## Al3In2As4P (Imm2): setting the minimum direct gap by biaxial strain in the (001) plane

We look for the biaxial strain in the (001) plane that gives Al3In2As4P (Imm2) a minimum direct gap of 0.944 eV, to within 0.004 eV. Each run is a PBEsol calculation in VASP. Only a limited set of settings is available. It consists of 0, +1, +2 and +3 %.

We start at +1 %. The result is 0.974 eV. Above target. To learn which way to move, a second run is made at +2 %. It gives 0.945 eV. Close enough. The target of 0.944 eV is reached, and the search ends after two runs.